Calculations with LDA in CP2K 2026.2 are used to find out which biaxial strain in the (100) plane brings the mean nearest-neighbour distance of MoTeSe (Cm) to 2.5718 Å, to within 0.0004 Å. Calculations can only be carried out at the following settings: -1.5, -1, -0.5 and 0 %.

The first run, at 0 %, gives 2.5777 Å. At this stage the value is too high. Since stretching a crystal usually moves its atoms apart, the search moved to -1 %, and the calculation there gave 2.5720 Å. Since this lies within the tolerance, no further runs are needed.